The question is which of 12 crystals that contain sulfur has an effective hole mass of 1.7 mₑ, within 0.1 mₑ. We calculate the effective hole mass one candidate at a time, with r2SCAN in VASP.

The table below gives the band gap of the candidates, as found in earlier calculations.

| candidate | band gap (eV) |
|---|---|
| Cd6Te3Se2S (Cm) | 0.941 |
| BaAg2GeSe2S2 (Fmm2) | 0.687 |
| Rb2Pt3S4 (Fmmm) | 1.607 |
| Lu2Y2S5O (C2) | 2.727 |
| Cd4TeS3 (P-43m) | 1.121 |
| Cd6SeS5 (P3m1) | 1.256 |
| Cd6Te4SeS (C222) | 0.997 |
| Zn4CdS5 (R3m) | 2.119 |
| Cd6TeSe3S2 (Pm) | 0.809 |
| CsRb3Ga4S8 (C2) | 3.627 |
| Lu2BeP2S (P-6m2) | 1.216 |
| CaHfS3 (P3m1) | 1.368 |

Earlier results for crystals that contain sulfur show that those with a larger band gap mostly have a larger effective hole mass, and this guides the choice.

Our first choice is CaHfS3. The result is 0.7 mₑ. The value falls short, so we go to CsRb3Ga4S8, whose band gap of 3.627 eV is larger. We obtain 1.8 mₑ. This is the crystal we were looking for, and the search ends here.